This section looks for a crystal among 8 crystals of space group P321 whose effective hole mass is 0.81 mₑ, give or take 0.05 mₑ. Candidates are calculated one by one with r2SCAN in VASP.

From earlier calculations, we have the following values of band gap for the candidates.

\begin{tabular}{lr}
\hline
candidate & band gap (eV) \\
\hline
SnCO4 & 1.49 \\
SiCO4 & 6.46 \\
GeSnO4 & 2.91 \\
K3Sb2Cl9 & 2.68 \\
ZrSiO4 & 5.16 \\
HfSiO4 & 5.11 \\
Si3SnC2 & 1.12 \\
Si3Sn2C & 0.68 \\
\hline
\end{tabular}

Earlier results for crystals of space group P321 show that those with a larger band gap mostly have a larger effective hole mass, which helps guide the choice here.

We begin with Si3Sn2C, whose effective hole mass comes out as 0.37 mₑ. The value falls short, so we move to K3Sb2Cl9, with a larger band gap of 2.68 eV, and obtain 0.81 mₑ. This is the crystal we were looking for, so the search stops here.